Among 14 point defects in crystals that contain oxygen, I searched for one with a change in volume per atom of 1.3 %, within 0.1 %. The calculations used PET-MAD-S 1.6 in UPET 0.3.1, one candidate per run. Each candidate's distance to the site's neighbours is known from earlier calculations, as follows:

```
candidate,crystal structure,defect,mean distance to neighbours (Å)
GaInCu2O4,P-3m1,"Zn-doped, cell of 32 atoms",2.1370
AlAgO2,R-3m,"Pb-doped, cell of 28 atoms",2.3241
HfNbSi2O8,I-4m2,"Ge-doped, cell of 36 atoms",1.7247
In2O3,R-3c,"Ge-doped, cell of 40 atoms",1.9624
HfSnO4,Cmmm,"6.25% F, +3% biaxial strain in the (001) plane",2.2382
NaLiTa2O6,R3,"Ti-doped, cell of 40 atoms",1.9897
TaAlO4,Pbcn,3.12% Cl,2.3311
RuWO5,Amm2,5% F,2.1517
TiSiO4,Cmmm,12.5% Al,1.8991
TiSnPb2O6,P4mm,"In-doped, cell of 40 atoms",2.1501
MgGa2O4,spinel,"Ge-doped, cell of 28 atoms",1.9255
ZnCdSn2O6,R3,"Sb-doped, cell of 40 atoms",2.0158
Sr2ZrTiO6,I4/m,"Sc-doped, cell of 40 atoms",2.0753
Mg5ZnO6,Cmmm,"Sb-doped, cell of 24 atoms",2.2820
```

I went by a trend seen in earlier results for point defects in crystals that contain oxygen. Those with a larger distance to the site's neighbours mostly have a larger change in volume per atom.

I started with Sb-doped Mg5ZnO6, which gives 7.8 %.

Too high, so I picked Ge-doped HfNbSi2O8, whose distance to the site's neighbours is smaller at 1.7247 Å. Its result is 1.3 %.

This is the one. The search among the crystals stops here.